# Finding the strain along [0001] under uniaxial stress that gives Y4CdAs4S (R3m) the wanted volume per atom

The question here is at which strain along [0001] under uniaxial stress the volume per atom of Y4CdAs4S (R3m) reaches 32.63 Å³, within 0.01 Å³. I answer it with calculations using PBE in VASP. Runs are possible only at the following settings: -1, 0, +1 and +2 %.

At 0 % the result is 32.57 Å³. So far the result is too low. It is known that stretching a crystal usually gives it more volume. That points to +2 % as the next setting, and it gives 32.68 Å³. A straight line through the last two runs reaches the target at about +1.1 %. The nearest available setting is +1 %, which gives 32.63 Å³. With this result inside the tolerance, the search is complete after three runs.